### Locating the biaxial strain in the (110) plane that gives Li2Fe2AsP (P4mm) a chosen volume per atom

Target: a volume per atom of 13.797 Å³ for Li2Fe2AsP (P4mm), within 0.040 Å³. The setting varied is biaxial strain in the (110) plane, and each run uses PBEsol in SIESTA. No settings other than 0, +1, +2 and +3 % are available for calculation.

At +2 %, the first result is 14.023 Å³. The value so far is too high. Since stretching a crystal usually gives it more volume, the next setting is +1 %, which gives 13.792 Å³.

That is close enough to 13.797 Å³, and the search finishes here. By interpolation between the runs, the setting for exactly 13.797 Å³ is about +1.02 %.